We search 9 crystals of space group I4/mmm for one with a Fermi velocity of 4.4 ×10⁵ m/s to within 0.1 ×10⁵ m/s. Candidates are calculated one after another using TPSS in VASP. Relaxation of the crystal structures had been carried out earlier, with PBEsol.

The mean atomic mass of each candidate is already known and is listed below.

| candidate | mean atomic mass (u) |
|---|---|
| TaAl3 | 65.47 |
| VAl3 | 32.97 |
| TaSi2 | 79.04 |
| Ni2Cu | 60.31 |
| TaAl2Ru | 84.00 |
| InCo2Ni | 72.84 |
| TiTaAl2 | 70.70 |
| Co2NiCu | 60.03 |
| Ti2W | 93.19 |

The choice of the next candidate follows a tendency seen in earlier results for crystals of space group I4/mmm, where a higher mean atomic mass mostly goes with a higher Fermi velocity.

We start with Co2NiCu, which gives 2.8 ×10⁵ m/s. Since the result is too low, the next candidate should have a higher mean atomic mass. We choose TaSi2, with 79.04 u, and obtain 7.7 ×10⁵ m/s. A straight line through the last two results puts the target at a mean atomic mass of about 66.24 u. Of the crystals left, TaAl3 comes nearest, with 65.47 u, and gives 3.5 ×10⁵ m/s. From the last two results, a linear estimate suggests a mean atomic mass of about 68.38 u. We therefore calculate TiTaAl2, whose mean atomic mass of 70.70 u is the closest left, and obtain 4.4 ×10⁵ m/s. This value agrees with the target of 4.4 ×10⁵ m/s within the tolerance, so this crystal is the one looked for.